Goal: find, among 10 crystals of space group R3, a crystal with a band gap of 1.1 eV, within 0.1 eV. We run PBEsol in FLEUR MaX-R8.1 on one candidate at a time. The table below gives the mean atomic mass for all candidates, known in advance.

```
candidate   mean atomic mass (u)
NiSnBi2O6                     69
MnCoSn2O6                     45
Li2BiSbO6                     44
Co3RuSi4                      49
NiIr3Si4                      93
NaLiNb2O6                     31
Sc3AlO6                       26
NaLiTaNbO6                    40
FeRuBi2O6                     67
Co3RuSi3Ge                    54
```

Looking at earlier results for crystals of space group R3, we see that a higher mean atomic mass usually comes with a smaller band gap. That tells us where to look.

The first candidate is Co3RuSi4, which gives 0.0 eV. Too low. Next is NaLiTaNbO6, whose mean atomic mass is lower at 40 u, and it gives 3.2 eV. From a straight line through the last two results, the target sits at about 46 u in mean atomic mass. Nearest of the remaining candidates is MnCoSn2O6 (45 u), which gives 0.0 eV. The linear estimate from the last two results says mean atomic mass should be about 43 u. We take Li2BiSbO6, with 44 u, the closest left, and get 1.1 eV. So this is the crystal we were looking for.